Target: an in-plane stress of 1.552 GPa ± 0.300 GPa for Sn (I4_1/amd). The setting varied is biaxial strain in the (001) plane, and each run is a TPSS calculation in VASP. The available settings are limited to -3, -1.5, +1.5 and +3 %.

Starting at -3 %, the value obtained is -4.238 GPa.

It is known that more stretching needs more tensile stress. As the value at this point was too low, +1.5 % was chosen next and returned 1.449 GPa. This is within the tolerance of the target, so the search ends here.